## Screening niobium-doped crystals that contain carbon by change in volume per atom

The task is to find which of 17 niobium-doped crystals that contain carbon has a change in volume per atom of 0.479 %, to within 0.100 %. Calculations with PET-OMat-S in UPET 0.3.1 give the change in volume per atom of one candidate at a time.

For each candidate, earlier calculations already provide the distance to the site's neighbours. The following table summarises these values.

```
candidate    crystal structure                      defect  mean distance to neighbours (Å)
SiC                     P6_3mc  Nb-doped, cell of 32 atoms                           2.0432
ScTaC2                    R-3m  Nb-doped, cell of 28 atoms                           2.2416
Ti2VCN2                  P-3m1  Nb-doped, cell of 24 atoms                           2.1583
HfTaC2                    R-3m  Nb-doped, cell of 28 atoms                           2.2698
Ta3WC2                    P3m1  Nb-doped, cell of 24 atoms                           2.2021
Ti3Ta3Al2C4              P-3m1  Nb-doped, cell of 48 atoms                           2.2566
Ti3CN2                    Immm  Nb-doped, cell of 30 atoms                           2.1875
TiSiC2                     R3m  Nb-doped, cell of 28 atoms                           2.0546
Ti5Al2C3                  R-3m  Nb-doped, cell of 40 atoms                           2.2276
Zr2BC                     R-3m  Nb-doped, cell of 28 atoms                           2.3394
Zr2Hf3C5                  R-3m  Nb-doped, cell of 30 atoms                           2.2926
HfTiCN                  P4/mmm  Nb-doped, cell of 32 atoms                           2.2694
TiVCN                      R3m  Nb-doped, cell of 28 atoms                           2.1742
Hf4C3N                   Pm-3m  Nb-doped, cell of 32 atoms                           2.2855
V3Al2WC2                  P3m1  Nb-doped, cell of 32 atoms                           2.1468
Ti2AlC                P6_3/mmc  Nb-doped, cell of 32 atoms                           2.1587
Ti7TaC4                    R3m  Nb-doped, cell of 48 atoms                           2.1664
```

For niobium-doped crystals that contain carbon, earlier results link a larger distance to the site's neighbours to a smaller change in volume per atom in most cases, and the search relies on this link.

For the first candidate, Nb-doped TiSiC2, the calculation gives 0.628 %.

To bring the result down, the next candidate is Nb-doped V3Al2WC2, whose distance to the site's neighbours of 2.1468 Å is larger. It gives 1.477 %.

The calculation for Nb-doped V3Al2WC2 departs from the target instead of approaching it. Other factors besides the distance to the site's neighbours clearly play a part, and the search proceeds. To bring the result down, the next candidate is Nb-doped Ti5Al2C3, whose distance to the site's neighbours of 2.2276 Å is larger. It gives 0.525 %.

This meets the target of 0.479 %, so this crystal is the one sought.